Using VASP with PBEsol, I looked for the pressure at which the density of Cu5AuSn6 (P-3m1) came to 9.63 g/cm³, allowing a deviation of 0.03 g/cm³. The calculations could only be run at 0, 2, 4 and 8 GPa.

At 0 GPa, the first result was 8.94 g/cm³. The result so far was too low, and pressure raises the density. That pointed to 2 GPa as the next setting, which gave 9.13 g/cm³. From a linear estimate based on the last two runs, the target lay at about 7.3 GPa. I used 8 GPa, the nearest setting available, and got 9.62 g/cm³. Since that was close enough to 9.63 g/cm³, no further runs were needed.